This entry records a search for the share of Si replaced by Ge at which Si (diamond) attains a volume per atom of 20.35 Å³ to within 0.10 Å³, using PBEsol in the unnamed code. Calculations for this entry are available only at 0, 12.5, 50, 87.5 and 100 %.

The search begins at 100 %, where the result is 22.86 Å³. Too high at the extreme setting, so the next run moves inward. At 87.5 % the result is 22.42 Å³. By a linear estimate from the last two runs, the target should lie near 29 %. Using the closest available setting, 12.5 %, gives 20.34 Å³. With this the result falls inside the tolerance, so no further runs are needed.